This section follows a search for the biaxial strain in the (110) plane at which the static permittivity of ZrSiO4 (I4_1/amd) equals 13.96 within 0.10, using r2SCAN in the unnamed plane-wave code. We cannot choose the setting freely, because runs are possible only at 0, +1.5, +3 and +4.5 %.

Our first run is at +4.5 %. It gives 15.13. Since the first run, made at the end of the range, gave a value that was too high, every setting that could lower it lies on the same side. We take +3 % next and find 13.98. The result therefore meets the target of 13.96 within the tolerance, and we end the search.